# Candidates among crystals that contain aluminium for a chosen minimum direct gap

Among 8 crystals that contain aluminium, one with a minimum direct gap of 0.575 eV (tolerance 0.100 eV) is sought. The minimum direct gap is calculated candidate by candidate using LDA in GPAW. The crystal structures were relaxed beforehand with r2SCAN. The table below gives the known mean atomic mass of every candidate.

| candidate | structure | mean atomic mass (u) |
|---|---|---|
| Al2O3 | R3m | 20 |
| Al4AsP3 | Amm2 | 34 |
| Al4GeO8 | C2/m | 24 |
| HfAlGaMoO8 | Cm | 42 |
| Al2SiGeO7 | Cm | 24 |
| GaAlAs2 | Cm | 62 |
| GaAlP2 | Cm | 40 |
| GaAlSb2 | Cm | 85 |

Among crystals that contain aluminium, a higher mean atomic mass has mostly gone with a smaller minimum direct gap in earlier results. The search uses this to pick the next candidate.

Al2O3 is tried first and gives 4.224 eV. The result exceeds the target, so a crystal with a higher mean atomic mass is needed. GaAlSb2, with 85 u, gives 0.280 eV. Since this lies below the target, the next candidate is GaAlAs2, with a lower mean atomic mass of 62 u. It gives 0.863 eV. Search closed after three runs. On the evidence gathered, the wanted mean atomic mass should lie between 62 u and 85 u. None of the candidates not yet calculated falls in that window. Of those calculated, GaAlAs2 came nearest, at 0.863 eV.